**Dependence of the in-plane stress of TiTa4WC6 (C2/m) on biaxial strain in the (100) plane**

At which biaxial strain in the (100) plane does TiTa4WC6 (C2/m) attain an in-plane stress of 15.4 GPa, within 2.0 GPa? The question was addressed by a series of r2SCAN calculations in VASP. Runs can be carried out at -2.4, -1.2, +1.2 and +2.4 % and at no other settings.

The search was started at -1.2 %, where a value of -8.0 GPa was obtained. Because more stretching needs more tensile stress, a result that is too low indicates on which side the next setting lies. +1.2 % was therefore run, giving 7.4 GPa.

A linear estimate from the last two results places the target near +2.4 %. The closest available setting is +2.4 %, which gave 14.4 GPa. This lies within the tolerance, and the search was completed.